The pressure is sought at which Sb2Te3 (tetradymite) has a density of 6.9 g/cm³ within 0.1 g/cm³. Each run is a PBE+D3(BJ) calculation in the unnamed plane-wave code. The accessible settings are limited to -1, 0, 1.5, 5, 7.5 and 10 GPa.

The first run, at 0 GPa, gives 6.6 g/cm³.

With the value too low and given that pressure raises the density, the next run uses 7.5 GPa. It gives 7.5 g/cm³.

The last two runs, joined by a straight line, reach the target at about 2.5 GPa. The run at 1.5 GPa, the nearest setting, yields 6.8 g/cm³.

The target 6.9 g/cm³ is met within the tolerance, which ends the search after three runs.

The runs above are tabulated in the order made.

```
pressure (GPa)  density (g/cm³)
0                           6.6
7.5                         7.5
1.5                         6.8
```